# Selecting from crystals of space group R3m by density

This search identifies, among 11 crystals of space group R3m, a crystal whose density equals 3.73 g/cm³ within 0.10 g/cm³, calculating one candidate at a time (PET-OMAD-S, UPET).

Already known for all candidates is the mean atomic mass, shown below.

```
candidate	mean atomic mass (u)
Cd7SeS6	76
BePb3SeS3	101
Al2In2As3N	65
In5As3N2	83
Si5Ge2Sn	51
VGaGeC	51
Al3Ga2AsP4	42
Zn8Hg2Te4SeS5	84
AuBiTeSe	153
Ga5Sb4P	87
Ga4In4Bi4Sb3As	126
```

Among crystals of space group R3m, a higher mean atomic mass has mostly gone with a higher density in earlier results, and this guides the search.

The first candidate, In5As3N2, gives 6.04 g/cm³. This is too high, so a crystal with a lower mean atomic mass follows: Al3Ga2AsP4 (42 u), giving 3.35 g/cm³. This is too low, so a crystal with a higher mean atomic mass follows: Si5Ge2Sn (51 u), giving 3.77 g/cm³. With this result, the crystal matching 3.73 g/cm³ is found.